Take Pb2SeS (R-3m). We change its strain along [1-100] under uniaxial stress until the band gap is 1.08 eV, within 0.01 eV. The calculations are GLLB-SC, done in GPAW. The atoms were not relaxed in these runs. That step had been done before, with PBE. Nothing between the listed points is computed. The available settings are -1.5, -1, -0.5 and 0 %.

Start with 0 %. The value comes out at 1.16 eV. With the extreme setting yielding an excessive value in the first run, the remaining candidates all lie on a single side. The subsequent calculation at -1 % returns 1.01 eV. Draw a straight line through the last two runs. It hits the target at about -0.53 %. The nearest setting we can use is -0.5 %, and it gives 1.08 eV. This meets the target 1.08 eV within the tolerance. No more runs are needed.